Here's the question. At what biaxial strain in the (110) plane does the maximum zone-centre phonon frequency without LO shift of BN (zinc blende) reach 1042.4 cm⁻¹, within 0.7 cm⁻¹? We answer it with PBEsol calculations in VASP 6.6.1. The choices are 0, +1, +2 and +3 %. Those are the only settings we can run.

Let's begin at 0 %. We get 1047.3 cm⁻¹.

Too high at the extreme setting. So we can drop that end and look only the other way. +1 % is next. The result is 1042.3 cm⁻¹. That is inside the tolerance. We end the search after two runs.